Which of 11 crystals that contain gallium has a minimum direct gap of 1.5 eV, within 0.2 eV? Candidates are calculated one at a time with HSE06 in the unnamed code. The mean nearest-neighbour distance of every candidate is known from earlier calculations and is listed below.

```
candidate    structure  mean nearest-neighbour distance (Å)
AlGa3Sb3P         Pmm2                                2.565
ScGaO3            R-3c                                1.971
Li3AlGa2O6       P-31m                                1.994
Na2GaInS4          I-4                                2.431
AlGaIn2As4         R3m                                2.505
Ga4GeSb2Se       I-42m                                2.525
YGaO3             R-3c                                2.012
LiGa3As2Se2      P-4m2                                2.458
Ga3CuP2Se2       P-4m2                                2.388
Al2Ga4As3P3       P3m1                                2.398
AlGa2Ag3O6        C2/m                                1.981
```

In earlier results on crystals that contain gallium, mean nearest-neighbour distances and minimum direct gaps mostly move in opposite directions, a larger mean nearest-neighbour distance going with a smaller minimum direct gap. The search relies on this.

ScGaO3 comes first and gives 5.7 eV. Next, with a larger mean nearest-neighbour distance: Na2GaInS4 (2.431 Å), giving 3.4 eV. This is too high, so the next candidate has a larger mean nearest-neighbour distance: AlGa3Sb3P, with 2.565 Å. It gives 0.9 eV. The linear estimate from the last two results is a mean nearest-neighbour distance of about 2.533 Å. The closest candidate left is Ga4GeSb2Se, at 2.525 Å, which gives 0.6 eV. For Ga4GeSb2Se, the result moved the wrong way despite its mean nearest-neighbour distance, so the rule of thumb is not exact. The search goes on. Since the value is too low, the next candidate is LiGa3As2Se2, whose mean nearest-neighbour distance is smaller (2.458 Å). Result: 1.6 eV. The crystal therefore meets the target 1.5 eV, which completes the search.